### Search over strain along [010] under uniaxial stress for a target volume per atom of TiSi2 (Fddd)

The question addressed is at which strain along [010] under uniaxial stress the volume per atom of TiSi2 (Fddd) reaches 13.82 Å³, within 0.02 Å³. This is answered by PBEsol calculations in the unnamed code. For this question, results can be obtained at -1.5, -0.75, 0, +0.75 and +1.5 % only.

A first run was made at 0 %, giving 13.79 Å³.

The value obtained so far is too low. Since stretching a crystal usually gives it more volume, the next run is made with +1.5 %, which gives 13.97 Å³.

Since the target falls between the values at 0 % and +1.5 %, a run at +0.75 %, between the two, was made and gave 13.88 Å³.

Neither 0 % nor +0.75 % gives a result within the tolerance, although the target of 13.82 Å³ lies between their results and no setting exists between them. The setting 0 % comes closest, with 13.79 Å³. A linear estimate puts the target at about +0.25 %.

For reference, the runs are tabulated below in the sequence in which they were performed.

| strain (%) | volume per atom (Å³) |
|---|---|
| 0 | 13.79 |
| 1.5 | 13.97 |
| 0.75 | 13.88 |